We sought which of 13 crystals that contain iridium has a formation energy of 0.7777 eV/atom, within 0.0300 eV/atom, calculating the formation energy one candidate at a time with PBE in CP2K.

Each candidate's mean atomic mass, known in advance, is listed below.

| candidate | structure | mean atomic mass (u) |
|---|---|---|
| Al8CoNiIr2 | C222 | 59.8 |
| AuIrGe2 | Pmn2_1 | 133.6 |
| AlIr | CsCl type | 109.6 |
| GaIr2Sb | P-6m2 | 144.0 |
| Ti6PdIr | P-6m2 | 73.2 |
| HgIr3N | Pm-3m | 158.3 |
| PdIr3Si3Ge | Pm | 105.0 |
| NbIr | P4/mmm | 142.6 |
| NbAgIrMo | Pmm2 | 122.2 |
| Ti4Ni3Ir | P4/mmm | 70.0 |
| PtIrMo6 | Pm-3 | 120.4 |
| Al5Co2Ir3 | C2/m | 82.9 |
| NiIrGe | P6_3/mmc | 107.8 |

The choice among the candidates is guided by earlier results for crystals that contain iridium, in which a higher mean atomic mass mostly came with a higher formation energy. The first candidate is Al5Co2Ir3, with a calculated formation energy of -0.7745 eV/atom. As the result is too low, HgIr3N was taken next because of its higher mean atomic mass, 158.3 u, and it gives 0.7774 eV/atom. The search therefore ends with this crystal, which is the one that was sought.